Screening of crystals with the cubic perovskite structure that contain oxygen by density of states near the Fermi level

The task is to identify which of 9 crystals with the cubic perovskite structure that contain oxygen reaches a density of states near the Fermi level of 0.54 states/eV per atom within 0.01 states/eV per atom. Calculations with PBE in GPAW 26.7.0 treat one candidate at a time. Structural relaxation preceded these calculations and was performed with PBEsol.

Each candidate's mean atomic mass is known in advance and appears in the following table.

```
candidate  mean atomic mass (u)
BaFeO3                     48.2
BaMoO3                     56.3
RuBiO3                     71.6
RuPbO3                     71.3
CaVO3                      27.8
BaNbO3                     55.6
TiBiO3                     61.0
CaNbO3                     36.2
NbPbO3                     69.6
```

Among crystals with the cubic perovskite structure that contain oxygen, a higher mean atomic mass mostly goes with a higher density of states near the Fermi level, according to earlier results. The search makes use of this.

Starting with TiBiO3, the density of states near the Fermi level is found to be 0.46 states/eV per atom. This result is too low, so the next candidate has a higher mean atomic mass: NbPbO3, with 69.6 u. It gives 0.39 states/eV per atom. The calculation for NbPbO3 did not bring the result closer to the target, which shows that factors other than the mean atomic mass play a part. The search goes on. Because the result is too low, RuBiO3 is calculated next. Its mean atomic mass of 71.6 u is higher, and it yields 0.71 states/eV per atom. Because the result is too high, RuPbO3 is calculated next. Its mean atomic mass of 71.3 u is lower, and it yields 0.54 states/eV per atom. The crystal therefore meets the requirement, and no further candidate is examined.